## Tuning the strain normal to the plane of Al5Ni2Cu2Ir (Cm) through the biaxial strain in the (001) plane

We want to know the biaxial strain in the (001) plane for which the strain normal to the plane of Al5Ni2Cu2Ir (Cm) comes to -0.70 % within 0.10 %. Calculations with PBE, carried out in VASP, will tell us. Only -2, -1, +1 and +2 % are available as settings for the runs, and any answer must be chosen from among them.

A first run at +2 % gives a value of -1.28 %. Our current result is too low, and we know that a crystal that is stretched in a plane usually gets thinner across it. This tells us which side of the range to search, and the next run, with +1 %, gives -0.65 %. That is close enough to the target of -0.70 %, and the search stops after two runs.